This part looks for the share of Al replaced by Ga that gives Al3InSb4 (P-43m) a lattice parameter a of 6.214 Å, within 0.001 Å. All runs use PET-OMAD-S in UPET. Calculations are only available at the following settings: 0, 33.3, 66.7 and 100 %.

The starting point is 33.3 %, with a result of 6.230 Å. The value is too high. With a single run we cannot yet tell the direction, so the next run is at 100 %, which gives 6.214 Å. That falls within the tolerance, which finishes the search after two runs.